The task is to find the biaxial strain in the (0001) plane at which Ni4Si3Ge (R3) has a density of 6.913 g/cm³, to within 0.008 g/cm³. The calculations use PBE in Quantum ESPRESSO 7.5. Our choice is restricted to -3, -2, -1 and 0 %, because these are the only settings at which a run can be done.

We begin with 0 %, which gives 6.792 g/cm³. So far the result is too low. We know that stretching a crystal usually lowers its density, and this tells us which side to move to. The next setting is -1 %, and it gives 6.854 g/cm³.

Fitting a straight line through the last two results gives about -2.0 %. The next run is at -2 %, as close as we can get, and it gives 6.908 g/cm³. So the answer is -2 %, giving 6.908 g/cm³. It took three runs to get there.